The goal is a maximum zone-centre phonon frequency without LO shift of 542 cm⁻¹, with a tolerance of 10 cm⁻¹, among 10 crystals that contain oxygen. We work through them one by one with PET-OMat-S calculations in UPET.

From earlier calculations, we already know the mean nearest-neighbour distance of each candidate:

```
candidate   structure  mean nearest-neighbour distance (Å)
HfV2WO8            P2                                1.960
TiWO5          Pmc2_1                                1.812
Sr2PtTeO6        I4/m                                2.183
ScTaPb2O6        Pmm2                                2.060
TiWO5            Amm2                                1.910
La3ScAl2O9     P4/mmm                                2.076
AlFe2BiO6          R3                                1.999
ZrSnO4           Cmmm                                2.102
SrRuNO2        P4/mmm                                2.117
MgCdNi4O8       I-4m2                                1.944
```

So for crystals that contain oxygen, the earlier results suggest a rule: when the mean nearest-neighbour distance is larger, the maximum zone-centre phonon frequency without LO shift is mostly lower. We use that to pick candidates.

The first candidate is MgCdNi4O8, which gives 663 cm⁻¹. Since that's too high, we look for a larger mean nearest-neighbour distance. For ScTaPb2O6 the mean nearest-neighbour distance is 2.060 Å, and the result is 721 cm⁻¹. The rule of thumb doesn't hold for ScTaPb2O6: the result got further from the target, so other things matter besides the mean nearest-neighbour distance. We're over the target, so the next candidate should have a larger mean nearest-neighbour distance. Sr2PtTeO6 has 2.183 Å, and it comes out at 537 cm⁻¹. That meets the target of 542 cm⁻¹ within the tolerance, so this crystal is the answer. The search took three runs.